The question is which strain along [001] under uniaxial stress brings the mean nearest-neighbour distance of InAs (zinc blende) to 2.6479 Å, within 0.0005 Å. Calculations with r2SCAN in the unnamed plane-wave code answer it. Runs are available only at -2, -1, 0, +1 and +2 %.

First run, at 0 %: 2.6452 Å.
Stretching a crystal usually moves its atoms apart. With the value too low, the next run uses +2 % and gives 2.6512 Å.
By a linear estimate the target lies at about +0.9 %. The next run is at the nearest available setting, +1 %: 2.6480 Å.
The result lies within tolerance. Total: three runs.